For ThSbTe (P4/nmm), we want to find the biaxial strain in the (001) plane at which the density comes to 9.107 g/cm³, within 0.008 g/cm³. We answer this with calculations using PBEsol in the unnamed plane-wave code. The settings available to us are limited to 0, +0.5, +1 and +1.5 %, so the search has to stay within these values.

Our first calculation is at +1.5 %, and the result is 9.056 g/cm³.
Let us use what we know from physics. The current value is too low, and stretching a crystal usually lowers its density. That points us toward +1 %, and the calculation gives 9.110 g/cm³.
That result lies within the tolerance, and we can stop here. The search took two runs.
Interpolating between our results, we find that the value would be exactly 9.107 g/cm³ at about +1.028 %.